The question is which of 11 crystals of space group Cmcm has a volume per atom of 10.71 Å³, within 0.40 Å³. The volume per atom is calculated for one candidate at a time with PBEsol in VASP 6.6.1. The table below gives the known mean atomic mass of every candidate.

```
candidate,mean atomic mass (u)
AgBiSCl2,84
SnH4,25
Ba2SrO3,68
GeH4,15
LiNbO3,30
MgCdCuO3,41
HfPt,187
PbH4,42
K2SiO3,26
Rb2FeO4,42
Li4ZrO4,20
```

Previous calculations on crystals of space group Cmcm mostly show a larger volume per atom for those with a higher mean atomic mass. The search was guided accordingly.

The search is started with LiNbO3. Its volume per atom is found to be 13.86 Å³. The value lies above the target, and a candidate with a lower mean atomic mass is taken: GeH4 (15 u), which gives 7.91 Å³. Fitting a straight line to the last two results gives a mean atomic mass of about 22 u. So Li4ZrO4 is next, at 20 u. Its result is 10.59 Å³. The search is complete at this point. The crystal sought is this one, found after three runs.